Mean nearest-neighbour distance of Al2CS (R-3m) as a function of thickness of a film with (11-20) faces

Calculations with PBE in GPAW are used to find the thickness of a film with (11-20) faces at which Al2CS (R-3m) attains a mean nearest-neighbour distance of 2.09 Å, to within 0.01 Å. Runs can be carried out at 4.8, 6.4, 8 and 9.6 Å, and at no other setting.

The opening run is made at 4.8 Å and gives 2.04 Å. The value from the first run, made at the end of the available range, is too low. The search accordingly moves to the settings that remain on one side, beginning with 8 Å, which gives 2.11 Å. With the target bracketed by 4.8 Å and 8 Å, the search continues at 6.4 Å, where the result is 2.09 Å. The result therefore matches the target of 2.09 Å within the tolerance, and no further runs are needed.

The following table gives all runs in the order in which they were carried out.

| thickness (Å) | mean nearest-neighbour distance (Å) |
|---|---|
| 4.8 | 2.04 |
| 8 | 2.11 |
| 6.4 | 2.09 |